Setting the band gap of Zn2Hg2TeSe2S (R3m) through the thickness of a film with (11-20) faces

Which thickness of a film with (11-20) faces brings the band gap of Zn2Hg2TeSe2S (R3m) to 0.76 eV? We accept anything within 0.05 eV. To find out, we run LDA in CP2K. The atoms were not relaxed in these runs. That step had been done before, with PBE. The catch is that runs exist for 4.3, 6.4, 8.6 and 10.7 Å and for nothing in between.

Start with 6.4 Å. The value comes out at 1.12 eV. We are above the target. To learn which way to move, we run at 8.6 Å. The result is 1.01 eV.

The trend is right. We just need more of it, so we run at 10.7 Å. That gives 0.76 eV. That is close enough to the target. The search took three runs.